**Searching crystals of two elements for a given elastic constant C44**

Among 14 crystals of two elements, we seek an elastic constant C44 of 72 GPa, allowing a deviation of 3 GPa. Calculations with CHGNet 0.3.0 in the chgnet package proceed one candidate at a time.

The following table gives, for every candidate, the volume per atom known from earlier calculations.

| candidate | structure | volume per atom (Å³) |
|---|---|---|
| GeO2 | P4_12_12 | 15.183 |
| ScGa | CsCl type | 18.774 |
| Pt3Pb | Cu3Au type | 17.646 |
| MgS | zinc blende | 23.052 |
| CdAg | WC type | 19.646 |
| HgSe | zinc blende | 30.896 |
| YSb | rock salt | 30.017 |
| AlN | wurtzite | 10.625 |
| AlIr | CsCl type | 13.724 |
| AlRu | CsCl type | 13.482 |
| Mg2Si | antifluorite | 21.462 |
| AlPt3 | Cu3Au type | 15.115 |
| RuSi | P2_13 | 13.131 |
| CaPd5 | P6/mmm | 18.638 |

The choice of the next candidate follows a trend seen in earlier results for crystals of two elements: a larger volume per atom mostly comes with a lower elastic constant C44.

We begin with CaPd5, which gives 27 GPa. We are below the target and move to AlN, whose volume per atom of 10.625 Å³ is smaller. This gives 70 GPa. Here the result agrees with the target of 72 GPa, which identifies this crystal as the one sought.